Using SIESTA 5.4.2 with WC, I determine which of 12 crystals of two elements has a shear modulus of 40.18 GPa, to within 5.00 GPa, by calculating one candidate after another.

From earlier calculations I already have the volume per atom for every candidate:

| candidate | structure | volume per atom (Å³) |
|---|---|---|
| TiGa | P4/mmm | 15.3 |
| ZrC | zinc blende | 16.2 |
| Li3Cu | Cu3Au type | 14.6 |
| WMo | CsCl type | 15.7 |
| AuSn | NiAs type | 23.0 |
| Al3Ga | Cmmm | 16.4 |
| CuI | zinc blende | 26.3 |
| AgI | zinc blende | 33.6 |
| SnO2 | P4_2/mnm | 12.4 |
| HfN | WC type | 11.8 |
| GaSb | wurtzite | 29.0 |
| PtSn2 | fluorite | 22.9 |

I guide the choice by a trend seen in earlier results for crystals of two elements: those with a larger volume per atom mostly have a lower shear modulus.

For the first candidate, SnO2, the result is 78.91 GPa. Since the result exceeds the target, I choose Al3Ga, with a larger volume per atom of 16.4 Å³. It yields 22.11 GPa. Linear estimate from the last two results: the target at a volume per atom near 15.1 Å³. The closest remaining candidate is TiGa, with 15.3 Å³, and it yields 72.80 GPa. Too high. The next candidate has a larger volume per atom: ZrC (16.2 Å³). The result is 36.71 GPa. This crystal is the one I was looking for, so the search ends here.